This entry records a search for the biaxial strain in the (0001) plane at which In6Sb2As3P (P3m1) attains a mean nearest-neighbour distance of 2.6882 Å to within 0.0020 Å, using PBE in GPAW. For this question the available runs cover -3.6, -2.4, -1.2 and 0 % only.

The opening run is made at −1.2 % and comes out at 2.6803 Å.

So far the result is too low. It is known that stretching a crystal usually moves its atoms apart, so 0 % is the natural next step, and it gives 2.6891 Å.

This result lies within the tolerance, and the search ends.